Calculations with G0W0@PBEsol in VASP are run on one candidate at a time to find which of 12 crystals of four elements has a minimum direct gap of 3.601 eV, within 0.200 eV. Before the calculations, the structures were relaxed using PBEsol. The mean atomic mass of each candidate is already known and is listed below.

```
candidate  structure  mean atomic mass (u)
Mg2TiGeO6         R3                    27
CdSiCS          P3m1                    46
Ba2YNbO6       Fm-3m                    55
AlGaSbAs         R3m                    73
MgCdHgTe3       P3m1                   120
K2TaNbO6       Fm-3m                    45
GaBPN           P3m1                    31
GaIn2AsP2       Imm2                    73
ScGa2InO6      P-3m1                    40
YScSi2O7          C2                    27
Hf2SiGeO8      P-4m2                    49
YAl2GaN4       P-42m                    34
```

For crystals of four elements, earlier data link a higher mean atomic mass to a smaller minimum direct gap in most cases, and this steers the selection. The first candidate is K2TaNbO6, with a minimum direct gap of 2.849 eV. Too low, so the search moves to a lower mean atomic mass and takes YAl2GaN4, with 34 u. The result is 3.718 eV. This crystal is the one sought, and the search ends.